Using PET-OMAD-S in UPET 0.3.1, we calculate the Young's modulus of one candidate at a time, looking among 11 crystals that contain titanium for one that gives 77.79 GPa within 10.00 GPa. The following table collects the formation energy of each candidate from earlier calculations.

| candidate | formation energy (eV/atom) |
|---|---|
| TiGa2Ag (P4/mmm) | -0.33 |
| Ti4PdPt3SiSn3 (R3m) | -0.82 |
| BaTiAg2Sb4 (P4mm) | -0.34 |
| TiTa2B6 (R-3m) | -0.88 |
| TiRh3 (Cu3Au type) | -0.65 |
| TiMoSiGe (P3m1) | -0.37 |
| Zr3TiH8 (I4/mmm) | -0.64 |
| Hf3Ti2Si3 (P6_3/mcm) | -0.87 |
| Zr3TiC4 (Pm-3m) | -0.87 |
| TiCu (R-3m) | 0.07 |
| HfTi2CN2 (I4/mmm) | -1.60 |

Earlier results tell us something helpful about crystals that contain titanium: those with a higher formation energy mostly have a lower Young's modulus. We let this guide the search. Starting with Zr3TiC4, we get a Young's modulus of 356.37 GPa. Too high. The next candidate should have a higher formation energy, so we take TiCu, at 0.07 eV/atom, and get 82.18 GPa. This lies within the tolerance, so the search ends with this crystal.